For AlN (single layer), the question is which biaxial strain in its plane brings the band gap to 3.050 eV, within 0.020 eV. Runs with PBE in FLEUR settle it. Calculations are available only at the following settings: -1.6, -0.8, 0, +0.8 and +1.6 %.

The first run, at +0.8 %, gives 2.833 eV.

The result falls short of the target. One run cannot show the direction, so we try 0 % as well and obtain 2.912 eV.

A straight line through the last two points meets the target at about −1.40 %. The nearest available setting, −1.6 %, yields 3.058 eV.

The result meets the target of 3.050 eV within the tolerance, which ends the search after three runs.